Solving for volume per atom: the pressure of Zr (bcc)

Which volume per atom yields a pressure of -6.3 GPa (within 0.9 GPa) for Zr (bcc)? We answer with revPBE calculations in VASP 6.6.1. Runs are possible at 20.55, 21.484, 22.419, 23.243, 23.352, 23.719, 24.286, 25.22 and 26.154 Å³, and at no other setting.

The first run, at 23.352 Å³, gives -0.1 GPa.
We know that a smaller volume means a higher pressure. With the current value too high, this points to 24.286 Å³, which yields -3.1 GPa.
The last two runs, joined by a straight line, reach the target near 25.28 Å³. The run at 25.22 Å³, the nearest setting, returns -5.7 GPa.
This meets the target: at 25.22 Å³, the value is -5.7 GPa, close enough to -6.3 GPa after three runs.